# Crystals that contain indium: selection by Debye temperature

Among 12 crystals that contain indium, one is sought whose Debye temperature equals 282 K within 10 K. Each candidate is calculated in turn with PET-OMat-S+D3(BJ) in UPET.

The following table gives the known mean atomic mass of every candidate.

\begin{tabular}{lrr}
\hline
candidate & structure & mean atomic mass (u) \\
\hline
Al2InSbAs2 & Imm2 & 73 \\
GaIn4Sb3As2 & Cm & 104 \\
ScAlIn4N6 & Pm & 51 \\
Ga2In4As3P3 & Cm & 76 \\
AlInS3 & R3c & 48 \\
In2BN3 & Cmc2\_1 & 47 \\
Ga2In2Sb2AsP & Pm & 90 \\
Sc3Ga2InN6 & C2 & 39 \\
Ga4InAs2P3 & P1 & 64 \\
AlGaInAs3 & P1 & 73 \\
In5Sb2As3 & C2 & 104 \\
In2AsP & Cm & 84 \\
\hline
\end{tabular}

The choice is guided by earlier results for crystals that contain indium, in which a higher mean atomic mass was mostly accompanied by a lower Debye temperature.

1. The calculation for Ga2In2Sb2AsP, the first candidate, gives 238 K.
2. This is too low, so the next candidate should have a lower mean atomic mass: In2AsP, with 84 u. It gives 258 K.
3. A linear estimate from the last two results suggests a mean atomic mass of roughly 77 u. The closest remaining candidate is Ga2In4As3P3 (76 u), which yields 284 K.

This crystal meets the target of 282 K within the tolerance, and the search ends after three runs.